The lattice parameter b of ZrAl3 (I4/mmm) should come to 5.6598 Å, within 0.0010 Å. Runs with PBE in SIESTA 5.4.2 search for the share of Zr replaced by Hf that gives it. Calculations can be done at 0, 25, 50, 75 and 100 % and at no other settings.

The search starts at 25 %, which gives 5.6764 Å.

This is above the target. With a single run the direction is unclear, so 50 % is tried next: 5.6695 Å.

A straight line through the two latest runs hits the target at about 85 %. At 75 %, the nearest available setting, the result is 5.6644 Å.

From the last two runs, a straight line points to about 98 %. Running at the nearest setting, 100 %, gives 5.6591 Å.

This is within tolerance of the target, so the search ends.

For reference, here are all runs described above, in the order they were made:

\begin{tabular}{lr}
\hline
share replaced (\%) & b (Å) \\
\hline
25 & 5.6764 \\
50 & 5.6695 \\
75 & 5.6644 \\
100 & 5.6591 \\
\hline
\end{tabular}